## The share of As replaced by P at which ScAs (rock salt) reaches a target density

The question here is which share of As replaced by P gives ScAs (rock salt) a density of 4.51 g/cm³, to within 0.07 g/cm³. Calculations with r2SCAN, run in VASP, are used to answer it. We can perform runs at 0, 25, 50, 75 and 100 %, but at no other settings.

Run 1 is made at 0 %. It gives 4.83 g/cm³. The value obtained at the extreme setting used first is too high. This leaves only the settings on one side to be examined, beginning with 25 %, for which the calculation gives 4.48 g/cm³. This is within tolerance: 25 % gives 4.48 g/cm³, close enough to 4.51 g/cm³. That concludes the search after two runs.